Question: at which uniaxial strain along z does the shortest interatomic distance of SiC (P6_3mc) reach 1.875 Å, within 0.001 Å? Calculations with LDA in the unnamed plane-wave code answer it. Runs are available only at 0, +0.75, +1.5, +2.25 and +3 %.

First run: 0 %, giving 1.871 Å.

The value so far is too low. Since stretching a crystal usually moves its atoms apart, the next setting is +1.5 %. It gives 1.877 Å.

The last two runs, joined by a straight line, point to about +1.00 %. The closest available setting is +0.75 %, which gives 1.874 Å.

Result: +0.75 %, with 1.874 Å. This meets the target.